The biaxial strain in the (0001) plane at which Ge3Sn (P-3m1) attains a chosen density

Using GPAW 26.7.0 with PBEsol, we looked for the biaxial strain in the (0001) plane at which Ge3Sn (P-3m1) attains a density of 5.58 g/cm³, accepting results within 0.01 g/cm³. Runs are available at -1.6, -0.8, 0, +0.8 and +1.6 % and at no other settings.

Beginning at +1.6 %, we find 5.30 g/cm³.

The value so far is too low. Since stretching a crystal usually lowers its density, the next run moved to +0.8 %, which gave 5.37 g/cm³.

A straight line through the last two runs reaches the target at about -1.60 %. The nearest available setting is -1.6 %, which gives 5.58 g/cm³.

This is within the tolerance of the target value, so the search ends here after three runs.